Calculations with PBE (VASP) are used to find the biaxial strain in the (0001) plane that brings the volume per atom of MgCdC2O6 (R-3) to 10.648 Å³, within 0.007 Å³. Calculations are available only at the following settings: -1.5, -1, -0.5 and 0 %.

The first run, at -1.5 %, gives 10.603 Å³. The current value is too low. Since stretching a crystal usually gives it more volume, the next run uses -1 % and gives 10.650 Å³. This lies within the tolerance, and the search ends. The interpolated setting for exactly 10.648 Å³ is about -1.021 %.